A target effective hole mass among crystals that contain nitrogen

I have 9 crystals that contain nitrogen to choose from and want one with an effective hole mass of 0.394 mₑ, within 0.010 mₑ. The effective hole mass is calculated with HSE06 in VASP, candidate by candidate. The crystal structures used here had already been relaxed with r2SCAN. Earlier calculations give the band gap of each candidate, listed in the table below.

| candidate | structure | band gap (eV) |
|---|---|---|
| Y2ScN3 | Immm | 1.043 |
| B2PN | Pmc2_1 | 1.864 |
| Mg2TaN3 | C2/m | 2.123 |
| ScIn5N6 | P3m1 | 1.217 |
| Si2GeSn3N8 | Cm | 2.402 |
| ScIn2N3 | Immm | 1.810 |
| YSc2In2N5 | R3m | 2.260 |
| ScGa5N6 | P3m1 | 3.301 |
| Al2PN | Pmc2_1 | 1.392 |

Earlier results on crystals that contain nitrogen link a larger band gap to a larger effective hole mass in most cases, and I rely on that when picking candidates.

I begin the search with Y2ScN3 and obtain an effective hole mass of 0.360 mₑ.

Too low, so the next candidate should have a larger band gap. I pick ScIn5N6, with 1.217 eV, which gives 0.398 mₑ.

That matches the target of 0.394 mₑ, and I stop after two runs.